The lattice parameter c of Si (P6_3/mmc) should come to 6.3095 Å, within 0.0080 Å. I search over the pressure, with revPBE in GPAW. The available settings are 0, 2, 4 and 8 GPa, and nothing in between.

The first run, at 0 GPa, gives 6.3945 Å. So far the result is too high. I know that pressure usually shortens the lattice parameters. That points to 2 GPa, and there I got 6.3490 Å.

From a straight line through the last two runs: about 3.7 GPa. Next run at 4 GPa, the closest I can use. Result: 6.3078 Å. That is within the tolerance, so I stop here.

I collect all runs in the table below, earliest first.

| pressure (GPa) | c (Å) |
|---|---|
| 0 | 6.3945 |
| 2 | 6.3490 |
| 4 | 6.3078 |